We seek, among 16 crystals of three elements, a crystal whose maximum zone-centre phonon frequency without LO shift equals 441.6 cm⁻¹ to within 20.0 cm⁻¹. Each candidate is computed in turn with LDA in VASP 6.6.1.

From earlier calculations, the bulk modulus of every candidate is already known and is given in the following table.

| candidate | bulk modulus (GPa) |
|---|---|
| Sn4SeS7 (R3m) | 43.71 |
| Mg2AsI (P3m1) | 27.55 |
| GaAlN2 (P3m1) | 207.25 |
| MoSiGe (I4mm) | 204.60 |
| NaYS2 (R-3m) | 53.47 |
| Al2PN (R3m) | 118.12 |
| Al3As2P (Imm2) | 79.90 |
| GaAlN2 (P-4m2) | 206.73 |
| VWO4 (Cmmm) | 298.51 |
| Cd3TeS2 (P3m1) | 57.99 |
| IrSbS (Pmn2_1) | 158.39 |
| SiGeS4 (P-4m2) | 38.57 |
| In3AsP2 (I-4m2) | 67.04 |
| Mg3Te2Se (P3m1) | 41.81 |
| Al3AsP2 (Imm2) | 84.69 |
| ZnHgSe2 (P-4m2) | 63.69 |

Among crystals of three elements, a higher bulk modulus has mostly gone with a higher maximum zone-centre phonon frequency without LO shift in earlier results. The choice of candidates follows this trend.

The first candidate, In3AsP2, gives a maximum zone-centre phonon frequency without LO shift of 321.7 cm⁻¹.

Since the value is too low, Al2PN is tried next, having a higher bulk modulus of 118.12 GPa. It yields 654.5 cm⁻¹.

Following a straight line through the last two results points to a bulk modulus of roughly 85.44 GPa. The nearest candidate, Al3AsP2 with 84.69 GPa, gives 436.8 cm⁻¹.

This crystal is the one sought, and the search ends after three runs.